Which pressure gives Ca4CI4 (I4/mmm) the lattice parameter a we want?

Using r2SCAN in VASP 6.6.1, I look for the pressure at which the lattice parameter a of Ca4CI4 (I4/mmm) equals 5.286 Å, within 0.009 Å. You can choose among 0, 1.5, 3 and 4.5 GPa, since these are the settings at which runs can be done.

The first calculation is at 0 GPa. It gives 5.422 Å. The value so far is too high. Since pressure usually shortens the lattice parameters, I know which side to search on, and I try 3 GPa next. It gives 5.291 Å. Close enough: the search finishes here, after two runs in total.